**On the biaxial strain in the (001) plane required for a given density of InNi2Sn (Heusler)**

For InNi2Sn (Heusler), the biaxial strain in the (001) plane is sought at which the density equals 9.10 g/cm³ within a tolerance of 0.01 g/cm³. The calculations are done with PBE in VASP 6.6.1. Runs are possible at -2, -1, 0, +1 and +2 %, and at no intermediate or other setting.

Starting at 0 %, the calculation gives 9.14 g/cm³.

It is known that stretching a crystal usually lowers its density. As the value so far is too high, the next setting lies on the side this indicates, and the run at +1 % gives 9.07 g/cm³.

The target of 9.10 g/cm³ lies between the results for 0 % and +1 %, which are neighbouring settings, but neither result is within the tolerance. The closer of the two is +1 %, with 9.07 g/cm³. A straight line between the two results reaches the target at about +0.6 %.